For Hf4Nb3C7 (C2/m), the aim is to find the share of Nb replaced by Ta at which the lattice parameter a comes to 10.721 Å, within 0.002 Å, using rev-vdW-DF2 calculations in CP2K. Within this work, runs are possible at 0, 33.3, 66.7 and 100 % and at no other settings.

A first run is made at 100 % and gives 10.678 Å. Because the opening run already used the outermost setting and came out too low, the search could move in one direction only. The next run used 66.7 %, with the result 10.692 Å. Still short of the target after a step in the right direction, the search goes on to 0 %. The result is 10.721 Å. With this value inside the tolerance, the search is complete after three runs.